At which share of Fe replaced by Co does the maximum atomic spin moment of TiFe (CsCl type) reach 0.91 μB within 0.01 μB? Determined by calculations with PBE in VASP 6.6.1. Only the settings 25, 50, 75 and 100 % are available for runs.

At 25 %: 0.73 μB. 50 % is tried next, as the first run, made at the outermost setting, came out too low and left settings on one side only. Result: 0.84 μB. A straight line through the last two runs reaches the target at about 66 %. The nearest available setting, 75 %, gives 0.91 μB. The search is complete after three runs, as this result lies within tolerance.